The task is to find which of 8 crystals of space group Imm2 has a mean nearest-neighbour distance of 2.5590 Å, within 0.0200 Å. The mean nearest-neighbour distance is calculated for one candidate at a time with LDA in SIESTA 5.4.2.

The mean atomic mass is already known for every candidate and is listed below.

```
candidate,mean atomic mass (u)
AlB7P8,21.9
HfIn2Cu2SnO8,55.9
MgCdHg3Se5,113.3
MgCdHg3S5,89.9
AlB7As8,43.9
Al2In3Sb3P2,82.6
MgCdHg3Te5,137.6
AlGa2P3,43.2
```

Among crystals of space group Imm2, a higher mean atomic mass has in earlier results mostly gone with a larger mean nearest-neighbour distance, and the selection is made accordingly.

For AlB7P8, the first candidate, the calculation gave 1.8916 Å. As the value is too low, the search moved to a higher mean atomic mass, choosing MgCdHg3Se5 (113.3 u). The calculation gave 2.6042 Å. As the value is too high, the search moved to a lower mean atomic mass, choosing MgCdHg3S5 (89.9 u). The calculation gave 2.4882 Å. After three runs, no crystal meeting the condition has been found. The results and the search rule together place the mean atomic mass of the wanted crystal between 89.9 u and 113.3 u, a range that no remaining candidate occupies. Nearest to the target of 2.5590 Å was MgCdHg3Se5, with 2.6042 Å.